Matching a required maximum zone-centre phonon frequency without LO shift within crystals that contain yttrium

Among 10 crystals that contain yttrium, one with a maximum zone-centre phonon frequency without LO shift of 765 cm⁻¹ (tolerance 20 cm⁻¹) is sought. The maximum zone-centre phonon frequency without LO shift is calculated candidate by candidate using SevenNet-0 in SevenNet. The mean nearest-neighbour distance of each candidate, known from earlier calculations, is listed below.

| candidate | mean nearest-neighbour distance (Å) |
|---|---|
| Y2TiAlO6 (P4/mmm) | 2.030 |
| Ce2YO3 (P-3m1) | 2.453 |
| Y4NbBi2SbS14 (C2/m) | 2.619 |
| YAl2InN4 (P-42m) | 2.021 |
| YAl4BN6 (P3m1) | 1.847 |
| YAlS3 (Imma) | 2.477 |
| LaYAl2O6 (R32) | 2.004 |
| LaYTa2O8 (C2) | 1.988 |
| LiYZn4Ge4 (P4mm) | 2.607 |
| YTaO4 (I4_1md) | 2.020 |

For crystals that contain yttrium, previous results suggest that the maximum zone-centre phonon frequency without LO shift is mostly lower when the mean nearest-neighbour distance is larger, and the candidates are chosen with this in mind.

The first calculation, for YAlS3, gives a maximum zone-centre phonon frequency without LO shift of 390 cm⁻¹. This is too low, so a crystal with a smaller mean nearest-neighbour distance is tried next: Y2TiAlO6, whose mean nearest-neighbour distance is 2.030 Å. It gives 703 cm⁻¹. The last two results, joined by a straight line, reach the target at a mean nearest-neighbour distance of approximately 1.941 Å. The next candidate is therefore LaYTa2O8 (1.988 Å), giving 776 cm⁻¹. That matches the target of 765 cm⁻¹, and the search stops after three runs.